For GeSnTe2 (P4/mmm), the biaxial strain in the (001) plane is sought at which the volume per atom equals 30.3 Å³ to within 0.1 Å³. The volume per atom is calculated with AM05 using VASP. Only the settings 0, +1, +2 and +3 % were available for the calculations.

Starting at 0 %, the calculation yielded 28.6 Å³. Given that stretching a crystal usually gives it more volume, a value that is too low indicates on which side the next setting should lie. Accordingly, +1 % was chosen and gave 29.2 Å³.

A linear estimate from the last two results places the target near +2.8 %. The run at +3 %, the closest setting available, gave 30.4 Å³. The run at +3 % gives 30.4 Å³, which satisfies the target. This concludes the search, which required three runs.

A complete record of the runs, arranged in the order in which they were performed, is given below.

```
strain (%),volume per atom (Å³)
0,28.6
1,29.2
3,30.4
```